# Lattice parameter a of LiF (rock salt) as a function of share of F replaced by Cl

At which share of F replaced by Cl does the lattice parameter a of LiF (rock salt) come to 4.967 Å, within a tolerance of 0.040 Å? This is established through calculations with PBEsol using VASP. Only the settings 0, 25, 50, 75 and 100 % are accessible to calculation.

An initial calculation at 75 % yields 4.881 Å. The value falls short of the target, but one run gives no indication of the direction to take. A second run at 50 % gives 4.661 Å. The value moved away from the target. The direction is therefore reversed, and a run at 100 % produces 5.061 Å. The target of 4.967 Å is bracketed by the results for 75 % and 100 %, which are neighbours among the available settings, and neither is within the tolerance. The setting 75 % comes nearest, with 4.881 Å, and a straight-line interpolation suggests that the target corresponds to about 87 %.